Using r2SCAN+D4 in VASP 6.6.1, we went through 14 films with (100) faces one candidate at a time, looking for one with an electron affinity of 4.6 eV, within 0.1 eV. Before the calculations reported here, each structure was relaxed with r2SCAN.

We start from the band gap values of the candidates, which earlier calculations have already provided.

```
candidate,crystal structure,film,band gap (eV)
Al2InSb3(100),I-4m2,11.1 Å,0.8
AlGaInN3(100),P2_1,9.8 Å,1.7
NaHS(100),P2_1/m,11.3 Å,3.7
NaBF4(100),Cmcm,10.2 Å,9.0
NaMgSb(100),P4/nmm,11.5 Å,1.3
KAgSb2S4(100),C2,17.1 Å,1.5
MgSb2O6(100),P4_2/mnm,4.7 Å,2.3
Cd2TeSe(100),P4/nmm,4.2 Å,1.0
AlGa2P3(100),C2,17.3 Å,1.4
Ga3Sb2As(100),I-4m2,6.3 Å,0.2
InI(100),Cmcm,9.5 Å,2.0
ZnCd2SeS2(100),I-4m2,8.1 Å,1.9
Al5As3P2(100),I-4m2,4.0 Å,2.4
LaCuSeO(100),P4/nmm,8.0 Å,1.8
```

For films with (100) faces, earlier results indicate that the electron affinity is mostly smaller where the band gap is larger. We rely on this when choosing candidates.

For KAgSb2S4(100), the first candidate, we obtain 3.6 eV.

Being below the target, this calls for a candidate with a smaller band gap. Ga3Sb2As(100), at 0.2 eV, gives 4.6 eV.

This meets the target of 4.6 eV within the tolerance, so the search ends with this crystal.